Adjusting strain along [11-20] under uniaxial stress to reach a set transverse strain for MgCd2Te3 (P3m1)

Objective: a transverse strain of 0.618 % ± 0.080 % for MgCd2Te3 (P3m1), reached by adjusting the strain along [11-20] under uniaxial stress. Method: PBEsol, run in VASP. Runs can only be made at the following settings: -2.4, -1.2, +1.2 and +2.4 %.

A first run at +1.2 % gives a value of −0.416 %. The result so far is too low, and a crystal that is stretched in one direction usually shrinks across it. On that basis the search continues with −1.2 %, which returns 0.409 %. The last step went the right way but not far enough. The next run, at −2.4 %, gives 0.810 %. The search stops here without a result inside the tolerance. The target, 0.618 %, falls between the values from the neighbouring settings −2.4 % and −1.2 %. Setting −2.4 % gives the closest value, 0.810 %. By linear interpolation, the target would be reached at about −1.8 %.